To find the share of Te replaced by S at which AgInTe2 (I-42d) has a mean nearest-neighbour distance of 2.6276 Å (within 0.0100 Å), I ran a series of PET-MAD-S 1.6 calculations in UPET 0.3.1. Calculations can only be run at the following settings: 0, 25, 50, 75 and 100 %.

At 50 %, the calculation gives 2.5970 Å.

That is too low, and a single run does not show which way to go, so the next run was at 100 %. It gave 2.5005 Å.

Linearly, the target would be reached at about 34 %. The nearest setting available is 25 %, and it yields 2.6300 Å.

This meets the target within the tolerance. The search is complete after three runs.

Below is a summary of every run mentioned above, listed in the order in which it was made.

```
share replaced (%)  mean nearest-neighbour distance (Å)
50                                               2.5970
100                                              2.5005
25                                               2.6300
```